Which of these 11 crystals that contain aluminium has a maximum zone-centre phonon frequency without LO shift of 472 cm⁻¹, give or take 10 cm⁻¹? We go through them one by one, computing the maximum zone-centre phonon frequency without LO shift with PBEsol in the unnamed plane-wave code.

The earlier calculations give us the mean nearest-neighbour distance of every candidate, as the table shows:

| candidate | structure | mean nearest-neighbour distance (Å) |
|---|---|---|
| Al3NiCuIr | P4mm | 2.5262 |
| Al5Fe3 | P4/mmm | 2.4380 |
| Al3Ga2P5 | I-4m2 | 2.3632 |
| Sc2AlIn2N5 | R-3m | 2.2157 |
| TiTa2Al9 | Fmmm | 2.6928 |
| Ti2AlCu | I4/mmm | 2.7297 |
| GaAlN2 | P-6m2 | 1.9101 |
| AlAgS2 | P3m1 | 2.3974 |
| Sr4AlGa3Si4H4 | P3m1 | 2.1006 |
| HfTiAl4 | F-43m | 2.7363 |
| Al2NiRh | Heusler | 2.5369 |

So, going by earlier results for crystals that contain aluminium, a larger mean nearest-neighbour distance mostly means a lower maximum zone-centre phonon frequency without LO shift, and that is how the candidate is chosen.

We start with AlAgS2, and its maximum zone-centre phonon frequency without LO shift comes out as 445 cm⁻¹. We're below the target, so we pick Al3Ga2P5, whose mean nearest-neighbour distance of 2.3632 Å is smaller. That gives 472 cm⁻¹. That matches the target of 472 cm⁻¹, so this is the crystal the search was after.